### Density of Si3N4 (P31c) as a function of biaxial strain in the (0001) plane

Calculations with SevenNet-0+D3(BJ) in SevenNet 0.13.0 determine the biaxial strain in the (0001) plane at which the density of Si3N4 (P31c) comes to 3.276 g/cm³, within 0.010 g/cm³. The available settings are limited to -2.4, -1.2, 0, +1.2 and +2.4 %.

A first calculation at 0 % yields 3.173 g/cm³. It is known that stretching a crystal usually lowers its density. The value so far being too low, −2.4 % was chosen next and gave 3.278 g/cm³. This lies within the tolerance of the target, so the search ends. The runs, interpolated, put exactly 3.276 g/cm³ at about −2.35 %.